**Search among films with (10-10) faces for a target electron affinity**

The task is to find which of 9 films with (10-10) faces has an electron affinity of 4.9 eV, to within 0.1 eV. The electron affinity is calculated for one candidate at a time with PBE+D3(BJ) in VASP. The geometries used here are those obtained from an earlier relaxation with PBE. Previous calculations provide the band gap for each candidate, as follows.

```
candidate	crystal structure	film	band gap (eV)
Si5SnC6(10-10)	P31m	14.3 Å	1.7
GaN(10-10)	wurtzite	8.4 Å	1.5
CdS(10-10)	wurtzite	14.6 Å	1.4
GaP(10-10)	wurtzite	16.8 Å	1.4
SiC(10-10)	wurtzite	21.4 Å, H-capped	2.5
MgZnO2(10-10)	R-3m	5.3 Å	1.0
AlAs(10-10)	wurtzite	3.5 Å	2.4
AlN(10-10)	P6_3/mmc	14.3 Å	1.8
ZnO(10-10)	wurtzite	11.4 Å	0.9
```

In films with (10-10) faces, earlier calculations show the electron affinity tending to be smaller when the band gap is larger. Candidates are chosen with this in mind.

Starting with AlN(10-10), the electron affinity comes out at 2.9 eV.

This is below the target, so a crystal with a smaller band gap was chosen next: ZnO(10-10), whose band gap is 0.9 eV. It gives 4.9 eV.

This is the crystal sought, and the search ends after two runs.